### FeCo2Si (Heusler): setting the volume per atom by biaxial strain in the (001) plane

The aim is to find the biaxial strain in the (001) plane at which the volume per atom of FeCo2Si (Heusler) reaches 10.85 Å³, to within 0.01 Å³. Calculations with PBEsol in GPAW are used for this. The choice of setting is confined to -1, -0.5, 0, +0.5 and +1 %.

Starting at 0 % gives 10.78 Å³. Current value: too low. As stretching a crystal usually gives it more volume, the search turns to +1 %, which returns 10.85 Å³. That meets the target of 10.85 Å³ within the tolerance, and the search stops after two runs.